Adjusting the biaxial strain in the (100) plane until Cu2ZnSnSe4 (I-42m) has the required mean nearest-neighbour distance

I looked for the biaxial strain in the (100) plane at which the mean nearest-neighbour distance of Cu2ZnSnSe4 (I-42m) hits 2.4721 Å (tolerance 0.0006 Å), using PBE in the unnamed code. Runs are only available at 0, +0.5, +1 and +1.5 %.

Starting at 0 %: 2.4642 Å. Stretching a crystal usually moves its atoms apart. With the current value too low, that points to +0.5 %, and the run there gives 2.4672 Å. The last two runs, joined by a straight line, put the target near +1.32 %. The closest available, +1.5 %, gives 2.4736 Å. The target is bracketed by +0.5 % and +1.5 %. At +1 %, between them, the result is 2.4704 Å. There is no setting that hits 2.4721 Å. It falls between the results of the adjacent settings +1 % and +1.5 %, both outside the tolerance. Closest: +1.5 %, with 2.4736 Å. By linear interpolation the target corresponds to about +1.27 %.